# Tuning the pressure of Au (diamond) by volume per atom

We want to find the volume per atom at which Au (diamond) has a pressure of 4.5 GPa, to within 0.4 GPa. The calculations are done with BLYP in the unnamed plane-wave code. The runs can only be carried out at the following settings: 28.867, 30.122, 32.632 and 35.142 Å³.

The first run, at 30.122 Å³, gives 1.9 GPa. Known from physics: a smaller volume means a higher pressure. With the current value too low, the search moves to 28.867 Å³ and obtains 4.5 GPa. Since this value is within the tolerance, we stop here, after two runs.